**Finding the pressure at which GeO2 (rutile) has the desired minimum direct gap**

Calculations with PBEsol+D3(BJ)+SOC, run in GPAW 26.7.0, are used to find the pressure that gives GeO2 (rutile) a minimum direct gap of 2.311 eV within 0.040 eV. The structures used were those relaxed previously with PBEsol, a separate method. Runs can be carried out at the following settings only: 0, 4, 8 and 16 GPa.

The first run, at 0 GPa, gives 1.532 eV. The first value, obtained at the extreme setting, falls short of the target. Only one side is left open, and the next run, with 4 GPa, gives 1.735 eV. A straight line through the last two runs reaches the target at about 15.3 GPa. The nearest setting available is 16 GPa, which gives 2.306 eV. Since this is within the tolerance, the search is closed, having taken three runs in total.